One candidate at a time, PBE calculations in VASP give the formation energy of 13 crystals of four elements until one reaches -1.19 eV/atom, within 0.06 eV/atom.

Below, the volume per atom of each candidate, taken from earlier calculations.

| candidate | structure | volume per atom (Å³) |
|---|---|---|
| SnPbTeS | Pmmn | 29.87 |
| Zr2HfCN2 | Imm2 | 12.29 |
| SrNbRu2Si2 | P4mm | 20.09 |
| AlAuSb4O12 | P2/m | 12.41 |
| NaLaAl2As2 | Pm | 24.76 |
| Y2ScInN4 | Cm | 13.57 |
| Ti2V2Al7Pt4 | I4/mmm | 16.02 |
| GaFe2Cu2Ag3 | Pmmm | 14.72 |
| GeSnTe2O2 | Cmmm | 21.60 |
| BaCaRu2O6 | Amm2 | 12.63 |
| Ag4GeCS6 | Cm | 24.18 |
| Zn3Be3Se2S4 | Cm | 18.26 |
| LuAlGa2Fe2 | P6/mmm | 15.82 |

The choice rests on earlier results for crystals of four elements. There, the formation energy is mostly higher where the volume per atom is larger.

First up: Zr2HfCN2. Result: -1.54 eV/atom. Too low. A crystal with a larger volume per atom comes next: Ti2V2Al7Pt4, at 16.02 Å³. It gives -0.56 eV/atom. Linear estimate from the last two results: a volume per atom near 13.62 Å³. Of the remaining candidates, Y2ScInN4, at 13.57 Å³, comes nearest. Result: -1.23 eV/atom. The search ends here, after three runs. This crystal is the one sought.